## A target elastic constant C12 among crystals that contain gallium

Among 9 crystals that contain gallium, which one has an elastic constant C12 of 41.06 GPa? The tolerance is 5.00 GPa. Candidates are calculated one after another with PBEsol in the unnamed plane-wave code.

The mean nearest-neighbour distance of each candidate is known from earlier calculations. The values are listed below.

```
candidate          mean nearest-neighbour distance (Å)
GaInN2 (P4/mmm)                                 2.2331
GaCuHg2Se4 (I-4)                                2.4559
Sc2AlGaO6 (P-6m2)                               1.9373
Zn2GaPN4 (I-4)                                  1.7868
GaCuC2O6 (R-3)                                  1.4540
GaAlSb2 (P3m1)                                  2.6527
Ga2InBi2P (P3m1)                                2.5937
Y2GaInO6 (R3)                                   2.0727
Cr2Ga (I4/mmm)                                  2.4385
```

Within crystals that contain gallium, the mean nearest-neighbour distances and elastic constants C12 from earlier results mostly move in opposite directions. A larger mean nearest-neighbour distance thus points to a lower elastic constant C12. This guides which candidate is tried next.

We start with GaInN2. The calculation gives 69.72 GPa. This is too high. A crystal with a larger mean nearest-neighbour distance is next: GaCuHg2Se4, with 2.4559 Å. It gives 52.59 GPa. From a linear estimate through the last two points, the target lies at a mean nearest-neighbour distance of about 2.6059 Å. Ga2InBi2P, at 2.5937 Å, comes closest and returns 32.93 GPa. The search ends here without a match. The results so far and the search rule place the wanted crystal at a mean nearest-neighbour distance between 2.4559 Å and 2.5937 Å. None of the untried candidates has a mean nearest-neighbour distance in that range. The closest result was that of Ga2InBi2P, at 32.93 GPa.